The goal is an elastic constant C11 of 485 GPa, within 9 GPa, and the candidates are 9 crystals that contain tantalum. Calculations with PET-MAD-S 1.6 in UPET are done for one candidate at a time. From earlier calculations, the formation energy is already known for each candidate. The values are as follows.

```
candidate    structure  formation energy (eV/atom)
Ta2NbW5         I4/mmm                      -0.066
Ti3Ta3Al2C4      P-3m1                      -0.829
ScTaC2        P6_3/mmc                      -0.706
TaN              P-62m                      -1.299
TaNbCu6Te8       P-42m                      -0.349
HfTa2WC4           R3m                      -0.620
TaW3CN3           P3m1                      -0.412
TiTa2Si2        P4/mbm                      -0.718
TaAg2           P6_422                       0.574
```

The selection is guided by a trend seen in earlier results for crystals that contain tantalum: a higher formation energy mostly comes with a lower elastic constant C11.

First, TaNbCu6Te8 is calculated, giving 63 GPa. That is too low. A candidate with a lower formation energy is needed, so Ti3Ta3Al2C4 (-0.829 eV/atom) comes next and gives 315 GPa. A linear estimate puts the target at a formation energy of about -1.153 eV/atom. Of the remaining crystals, TaN comes closest with -1.299 eV/atom, and its calculation gives 493 GPa. The result lies within the tolerance, which makes this the crystal the search set out to find.